Which share of Ni replaced by Co gives FeNi3 (Cu3Au type) the wanted lattice parameter a

This entry records a search over share of Ni replaced by Co for FeNi3 (Cu3Au type). The target is a lattice parameter a of 3.559 Å, within 0.001 Å, and each run is an EAM calculation in LAMMPS 22 Jul 2025. The available runs cover 0, 33.3, 66.7 and 100 % and nothing in between.

Starting at 0 %, I obtain 3.541 Å.

My first run used a setting at one end of the available range, and the value came out too low. That left only the settings on one side. I ran 66.7 % next, and it gave 3.552 Å.

Since the last step fell short, I continue to 100 % and get 3.559 Å.

This lies close enough to the target of 3.559 Å, and I stopped after three runs.